This brief records a search among 11 crystals that contain carbon for a density of 11.03 g/cm³ (tolerance 0.30 g/cm³). Each candidate is calculated in turn with VASP at the PBE level.

The candidates and their mean atomic mass, which is already known, are given below.

```
candidate	mean atomic mass (u)
ZrHf2CN2 (C2)	81.37
TaNb2C3 (I4/mmm)	67.13
Hf2Ta3WC6 (Cm)	96.31
Nb3CN2 (P-6m2)	53.12
HfSi4GeC6 (P3m1)	36.29
Ta3Nb2C5 (I4/mmm)	78.87
HfTiC (Cmmm)	79.46
Si5Ge2SnC4 (Pmm2)	37.70
Zr4ZnGeC2 (P-6m2)	65.87
ScZnTlC2 (P-4m2)	67.75
HfMo5CN5 (P3m1)	61.69
```

The selection is guided by a trend seen in earlier results for crystals that contain carbon: those with a higher mean atomic mass tend to have a higher density. The search starts with ScZnTlC2, and the result is 6.47 g/cm³. Since the value falls short of the target, the next candidate has a higher mean atomic mass. This is ZrHf2CN2 (81.37 u), which yields 11.14 g/cm³. Since the value is sufficiently close to the target of 11.03 g/cm³, this is the crystal that was being looked for. The search required two runs.